TiS2 (P-3m1): finding the biaxial strain in the (0001) plane that gives a chosen minimum optical phonon frequency

The task is to find the biaxial strain in the (0001) plane that gives TiS2 (P-3m1) a minimum optical phonon frequency of 183 cm⁻¹, to within 2 cm⁻¹. The minimum optical phonon frequency is calculated with LDA in CP2K 2026.2. Runs are possible at 0, +1, +2 and +3 % and at no other setting.

The search starts at 0 %, where the value is 191 cm⁻¹. The opening run sat at one end of the range of settings. Its value is too high. This leaves only the settings on one side. The search continues with +1 %, which yields 183 cm⁻¹. This lies within the tolerance. The search ends here.